Which of 11 crystals that contain hydrogen has a band gap of 1.3 eV, to within 0.2 eV? The band gap is calculated with PBEsol in VASP 6.6.1, one candidate at a time. The table below gives the formation energy of each candidate, taken from earlier calculations.

```
candidate      structure  formation energy (eV/atom)
Rb2CaH4           I4/mmm                      -0.352
Sr3Ga3SiGe2H3         R3                      -0.512
V4Ge3SnH4          P-6m2                      -0.195
Ca4H3F5            P-43m                      -2.689
KMgHBr2             Pmmm                      -1.240
ZnCuH2            P4/mmm                       0.480
Na2InH4ClO4       P4/nmm                      -1.395
Zr4HF3             I-42m                      -1.619
Cs3KH4             Pm-3m                      -0.180
HfTiH4            P4/mmm                      -0.591
GaHO2               Pnma                      -1.687
```

For crystals that contain hydrogen, earlier results indicate that the band gap is mostly smaller where the formation energy is higher. We let this steer the search. For the first candidate, ZnCuH2, we obtain a band gap of 0.0 eV. That is too low, so we turn to a crystal with a lower formation energy: Cs3KH4, whose formation energy is -0.180 eV/atom. It gives 1.3 eV. This crystal is therefore the one we wanted, found after two runs.